We want the share of Se replaced by Te at which W3MoSe4S4 (Pm) has a density of 8.030 g/cm³. A deviation of up to 0.020 g/cm³ is acceptable. The calculations use rev-vdW-DF2 in VASP 6.6.1. Runs are available only at 0, 25, 50, 75 and 100 %.

First run: at 75 %, the result is 8.102 g/cm³. Too high so far. We cannot yet tell which way to move. The second run, at 100 %, yields 8.193 g/cm³.

A linear estimate from the last two runs points to about 55 %. The closest setting we can use is 50 %. The result there is 8.034 g/cm³. This falls within the tolerance. No further runs are needed.